Screening crystals of space group P-3m1 that contain silicon for a chosen elastic constant C33

This section searches 15 crystals of space group P-3m1 that contain silicon for an elastic constant C33 of 230.1 GPa, within 7.0 GPa. Each candidate is calculated in turn with SevenNet-l3i5 in SevenNet.

Earlier calculations give the formation energy for every candidate. They are listed below.

| candidate | formation energy (eV/atom) |
|---|---|
| Pt2Si3 | −0.453 |
| CoRu2Si6 | −0.413 |
| Cu2HgSiO4 | −0.628 |
| ZnCu2SiO4 | −1.038 |
| Hf3Mo3Si2C4 | −0.509 |
| CoPt2Si6 | −0.474 |
| Ti3Mo3Si2C4 | −0.529 |
| Mg2ZrHfSi2 | −0.230 |
| Co2RuSi6 | −0.444 |
| Zr3Mo3Si2C4 | −0.477 |
| Co2IrSi6 | −0.495 |
| Ir2Si3 | −0.492 |
| CdCu2SiO4 | −0.844 |
| ZrHfIn2Si2 | −0.027 |
| FeCo2Si6 | −0.477 |

For crystals of space group P-3m1 that contain silicon, earlier results link formation energy and elastic constant C33. A higher value of one mostly comes with a lower value of the other. The choice of candidates follows this. Candidate 1 is FeCo2Si6, with an elastic constant C33 of 242.5 GPa. Too high a value calls for a higher formation energy. The next candidate is Co2RuSi6, at −0.444 eV/atom. The result is 228.5 GPa. The result matches the target of 230.1 GPa within the tolerance. The search ends with this crystal.